The aim is to find the strain along [1-100] under uniaxial stress at which the volume per atom of GaSe (P6_3/mmc) reaches 24.86 Å³, within 0.02 Å³. Calculations with HSE06+D3 in VASP are used to answer this. Runs can be carried out at -1.5, -0.75, 0, +0.75 and +1.5 %, and at no other settings.

At 0 %, the initial calculation yields 25.15 Å³.

As the result is too high and stretching a crystal usually gives it more volume, the search moves to -0.75 %. That run gives 24.99 Å³.

From a straight line through the latest two points, the target is expected at about -1.36 %. The next run therefore uses -1.5 %, the closest available setting, and yields 24.86 Å³.

The result is close enough to the target value of 24.86 Å³, so the search ends after three runs.